Among 9 crystals of two elements, a crystal with a Debye temperature of 268 K (tolerance 20 K) is sought. Each candidate is calculated separately with PBEsol in the unnamed plane-wave code.

The candidates and their volume per atom, as obtained in earlier calculations:

\begin{tabular}{lrr}
\hline
candidate & structure & volume per atom (Å³) \\
\hline
Ta3W & P4/mmm & 17.0 \\
V2Al & I4/mmm & 13.8 \\
TiGa & P4/mmm & 15.1 \\
BiSb7 & R3m & 30.7 \\
PdSb3 & Im-3 & 26.2 \\
Si2C & Cm & 13.3 \\
AlMo3 & P4/mmm & 15.1 \\
GaN & zinc blende & 11.4 \\
Ag2Pd7 & P-31m & 15.0 \\
\hline
\end{tabular}

Among crystals of two elements, a larger volume per atom has mostly gone with a lower Debye temperature in earlier results. The next candidate is chosen on this basis. For AlMo3, the first crystal calculated, the Debye temperature comes out as 405 K. The value is too high. Ta3W, with its larger volume per atom of 17.0 Å³, is calculated next and yields 265 K. The value lies within the tolerance around the target of 268 K, so this crystal is the one sought.